Calculations with GLLB-SC in GPAW were used to establish at which pressure the band gap of SrZrO3 (P4mm) comes to 6.452 eV, with a tolerance of 0.007 eV. The crystal structures used here had previously been relaxed with PBE. Calculations are available only at 0, 3, 6 and 9 GPa.

The search was started at 0 GPa, where a value of 6.406 eV was obtained. A value that was too low was obtained with the first run, which used an extreme setting. Settings on one side only are left to be tried. 6 GPa was run next and yielded 6.495 eV.

From a straight line through the last two points, the target is expected at approximately 3.1 GPa, so the nearest available setting, 3 GPa, was used next, giving 6.452 eV. With this result inside the tolerance, the search was concluded after three runs.